Adjusting the strain along [010] under uniaxial stress to set the uniaxial stress of ZrTiSiGe (Pm)

Calculations at the PBEsol level in the unnamed plane-wave code were used to locate the strain along [010] under uniaxial stress at which ZrTiSiGe (Pm) attains a uniaxial stress of -1.328 GPa, to within 0.300 GPa. Runs can be carried out only at -1.6, -0.8, +0.8 and +1.6 %, with no intermediate settings.

A first calculation at -1.6 % gives a value of -2.887 GPa. It is known that more stretching needs more tensile stress. As the value reached so far is too low, the search moves to the side this points to, where -0.8 % gives -1.425 GPa. This agrees with the target of -1.328 GPa within the tolerance, and the search therefore ends here.